Ni2AsBr (P-6m2): pressure required for a target lattice parameter c

Calculations with PBEsol in VASP serve to find the pressure at which the lattice parameter c of Ni2AsBr (P-6m2) equals 5.585 Å within 0.030 Å. Calculations are available only at 0, 5, 10 and 15 GPa.

The search starts at 0 GPa, which gives 5.780 Å. The value so far is too high. Since pressure usually shortens the lattice parameters, the next setting is 5 GPa, which gives 5.573 Å. With this value inside the tolerance, no further runs are needed.